Among 9 crystals that contain scandium I want to find one with a band gap of 1.48 eV, within 0.07 eV. The band gap is computed with RPBE in VASP 6.6.1 for one candidate after another.

The table below lists the volume per atom of every candidate, taken from earlier calculations.

| candidate | structure | volume per atom (Å³) |
|---|---|---|
| Sc3In2N5 | I4/mmm | 12.438 |
| Sc5InN6 | P2/m | 12.058 |
| ScAlN2 | P4/nmm | 10.368 |
| ScGaN2 | R-3m | 10.894 |
| LuScAl2O6 | I-42m | 10.041 |
| ScInN2 | P4/mmm | 12.628 |
| ScAl2InO6 | I-42m | 10.192 |
| ScTiN2 | Pmmn | 10.677 |
| ScAl2GaO6 | I-42m | 9.883 |

For crystals that contain scandium, I know from earlier results that the band gap mostly falls as the volume per atom rises. Where I need a smaller band gap, I pick a candidate whose volume per atom is larger.

I start with LuScAl2O6, whose band gap comes out at 3.13 eV. Too high, then. I move to Sc5InN6, whose volume per atom is larger at 12.058 Å³, and get 0.61 eV. That is too low, so I turn to a crystal with a smaller volume per atom: ScGaN2, at 10.894 Å³. It gives 1.50 eV. The result lies within the tolerance of the target, which makes this the crystal I wanted.